The aim was to find the thickness of a film with (10-10) faces at which the minimum direct gap of HgTe (wurtzite) reached 0.69 eV, within 0.04 eV. This was determined by calculations with PBE in VASP 6.6.1. The crystal structures had been relaxed beforehand with PBEsol. The available settings were limited to 4, 8, 12 and 15.9 Å, and no runs were made at other values.

Starting at 12 Å, the calculation returned 0.40 eV.

The value lay below the target. Since a single run gave no direction, a second was made at 8 Å, giving 0.69 eV.

The result lay within the tolerance around the target of 0.69 eV, so no further run was made.